Suppose we need the density of ZnGa6SiN8 (Pm) to be 6.056 g/cm³, within 0.020 g/cm³. We find the pressure that achieves this by calculating with PBEsol in VASP at one setting after another. Keep in mind that the search is limited to the settings 0, 3, 6, 9 and 12 GPa, because runs can only be carried out at these.

We begin at 9 GPa and obtain 6.085 g/cm³.

The result so far is too high. Since pressure raises the density, the next setting should lie on the side that corrects this, so we ran 3 GPa, which gave 5.918 g/cm³.

At 3 GPa we were on one side of the target and at 9 GPa on the other. The next run, at 6 GPa, sits between the two and gives 6.003 g/cm³.

No available setting gives a result within the tolerance. The neighbouring settings 6 GPa and 9 GPa bracket the target of 6.056 g/cm³, yet both miss it. Of the two, 9 GPa comes closest, at 6.085 g/cm³. Interpolating linearly between them, we would expect the target near 7.9 GPa.

All runs mentioned so far appear below, listed in the order they were made.

| pressure (GPa) | density (g/cm³) |
|---|---|
| 9 | 6.085 |
| 3 | 5.918 |
| 6 | 6.003 |